Finding the pressure that gives SiO2 (rutile) a chosen elastic constant C12

Which pressure gives SiO2 (rutile) an elastic constant C12 of 254.88 GPa? The tolerance is 6.00 GPa. Runs with PBEsol in VASP settle this. Runs are available only at the following settings: 0, 4, 8 and 16 GPa.

Run one is at 16 GPa. It gives 313.80 GPa.

The first setting tried was the outermost one available. The value it produced was too high. Only one direction is left open. The next run uses 4 GPa and returns 229.13 GPa.

A straight line through the two latest points reaches the target at roughly 7.6 GPa. The setting 8 GPa comes closest. The run there gives 257.42 GPa.

The result matches the target of 254.88 GPa within the tolerance. The search stops after three runs.

Every run is listed in the table that follows. The rows keep the order in which the runs were made.

| pressure (GPa) | C12 (GPa) |
|---|---|
| 16 | 313.80 |
| 4 | 229.13 |
| 8 | 257.42 |